Which share of P replaced by As brings the density of Al3GaB2P6 (Cm) to 3.069 g/cm³, within 0.070 g/cm³? The answer is sought with PBE in VASP. Calculations are available only at the following settings: 0, 16.7, 66.7, 83.3 and 100 %.

A first calculation at 83.3 % yields 4.087 g/cm³.

The value is above the target, but the direction is not yet known, so we try 66.7 %. This gives 3.868 g/cm³.

Drawing a straight line through the last two results puts the target near 6 %. At the nearest setting, 0 %, the result is 2.836 g/cm³.

The linear estimate from the last two runs is about 15 %. We take 16.7 %, the nearest setting available, and obtain 3.111 g/cm³.

Here the result meets the tolerance, and the search ends.